# Which biaxial strain in the (0001) plane gives WMoSe2S2 (P3m1) the volume per atom we want?

At which biaxial strain in the (0001) plane does the volume per atom of WMoSe2S2 (P3m1) reach 18.00 Å³, within 0.07 Å³? I answer this with PBE+D3(BJ) calculations in the unnamed code. You can choose among -4.5, -3, -1.5 and 0 %, since these are the settings at which runs can be done.

At 0 %, the first result is 18.49 Å³. The current result is too high. I use the fact that stretching a crystal usually gives it more volume to choose the side, and run -1.5 %. The result is 18.04 Å³. The result lies within the tolerance, so I am done after two runs.